The aim was to identify, among 12 crystals that contain boron, a crystal whose effective hole mass is 0.42 mₑ to within 0.07 mₑ, with each candidate calculated in turn by PBEsol in CP2K.

For each candidate, the table below gives the minimum direct gap obtained in earlier calculations.

| candidate | minimum direct gap (eV) |
|---|---|
| B4PN3 (P-43m) | 1.56 |
| Al2BAs2P (P3m1) | 0.52 |
| B4Sb2AsP (Cm) | 0.91 |
| B3P2N (Cmc2_1) | 0.83 |
| B3AsP2 (Cmc2_1) | 1.31 |
| SrBPF10 (P-62m) | 7.16 |
| YGa4BN6 (P3m1) | 1.72 |
| Al2GaBN4 (I-42m) | 3.00 |
| YAl4BN6 (P3m1) | 2.46 |
| GaB2PN2 (I-4m2) | 0.78 |
| ScB3O6 (C2) | 4.50 |
| ScGa2BP4 (Pm) | 0.86 |

The choice among the candidates is guided by earlier results for crystals that contain boron, in which a larger minimum direct gap mostly came with a larger effective hole mass.

The first candidate is GaB2PN2, with a calculated effective hole mass of 0.33 mₑ.

Being too low, this led us to a candidate with a larger minimum direct gap, namely B4Sb2AsP (0.91 eV), for which the calculation gives 0.25 mₑ.

The result for B4Sb2AsP runs counter to the rule of thumb and lies further from the target, so the minimum direct gap does not settle the matter by itself. Since the result falls short of the target, we moved to a larger minimum direct gap and calculated B3AsP2 (1.31 eV), obtaining 0.34 mₑ.

On a linear estimate, the target should be met at a minimum direct gap near 1.67 eV. YGa4BN6, with a minimum direct gap of 1.72 eV, is the nearest of the remaining crystals and gives 1.09 mₑ.

On a linear estimate from the two most recent results, the target corresponds to a minimum direct gap near 1.35 eV. The closest remaining candidate is B4PN3, at 1.56 eV. Its result is 0.42 mₑ.

With this result, the search has found the crystal it was looking for, after five runs.